# Screening crystals that contain hafnium for a target mean nearest-neighbour distance

Which of 10 crystals that contain hafnium has a mean nearest-neighbour distance of 2.18 Å, to within 0.01 Å? The mean nearest-neighbour distance is calculated with r2SCAN in the unnamed code, one candidate at a time. For every candidate the mean atomic mass is known beforehand, as listed here.

| candidate | structure | mean atomic mass (u) |
|---|---|---|
| HfVN2 | P4/mmm | 64 |
| HfSiC2 | P-4m2 | 58 |
| ZrHfNbN3 | P3m1 | 67 |
| HfNbAlN3 | P3m1 | 57 |
| HfNi2Si2 | I4/mmm | 70 |
| Hf2TiN3 | P2_1/m | 74 |
| Hf2N | Pnnm | 124 |
| Hf3VN4 | Pm-3m | 80 |
| Hf3CN2 | P-3m1 | 96 |
| HfO2 | P4_2/nmc | 70 |

Among crystals that contain hafnium, a higher mean atomic mass has mostly gone with a larger mean nearest-neighbour distance in earlier results, and this guides which candidate to try.

1. Take HfO2 first. Its calculated mean nearest-neighbour distance is 2.06 Å.
2. That is too low, so we turn to a crystal with a higher mean atomic mass: Hf3CN2, whose mean atomic mass is 96 u. It gives 2.26 Å.
3. The straight line through the last pair of results reaches the target at a mean atomic mass of about 86 u. We therefore take Hf3VN4, whose mean atomic mass is 80 u, and find 2.24 Å.
4. Too high, so a lower mean atomic mass is wanted. We take Hf2TiN3 (74 u), which yields 2.19 Å.

That matches the target of 2.18 Å, so this crystal is the one sought.